Which of 8 crystals that contain silicon has a band gap of 0.74 eV, within 0.10 eV? The band gap is calculated for one candidate at a time, with AM05 in Quantum ESPRESSO 7.5. Earlier calculations provide the mean nearest-neighbour distance of all candidates. They are collected in the table below.

```json
[
  {"candidate": "HfSiC2", "structure": "P6_3mc", "mean nearest-neighbour distance (Å)": 1.967},
  {"candidate": "Si2CO6", "structure": "C2", "mean nearest-neighbour distance (Å)": 1.486},
  {"candidate": "BaSiO3", "structure": "Amm2", "mean nearest-neighbour distance (Å)": 1.864},
  {"candidate": "Si5GeN8", "structure": "F-43m", "mean nearest-neighbour distance (Å)": 1.836},
  {"candidate": "ZrSiC2", "structure": "P6_3mc", "mean nearest-neighbour distance (Å)": 1.972},
  {"candidate": "TiSiC2", "structure": "P6_3mc", "mean nearest-neighbour distance (Å)": 1.930},
  {"candidate": "Hf5Si3", "structure": "P6_3/mcm", "mean nearest-neighbour distance (Å)": 2.697},
  {"candidate": "HfPtSi", "structure": "Pnma", "mean nearest-neighbour distance (Å)": 2.551}
]
```

Earlier results for crystals that contain silicon show that those with a larger mean nearest-neighbour distance mostly have a smaller band gap. This trend guided the choice of candidates.

The search starts with BaSiO3. The result is 3.13 eV. This exceeds the target. HfPtSi is chosen next, since its mean nearest-neighbour distance of 2.551 Å is larger. The result is 0.00 eV. This is too low. A crystal with a smaller mean nearest-neighbour distance is next. This is ZrSiC2, with a mean nearest-neighbour distance of 1.972 Å. It gives 0.78 eV. At 0.78 eV, ZrSiC2 meets the target of 0.74 eV. This took three runs in all.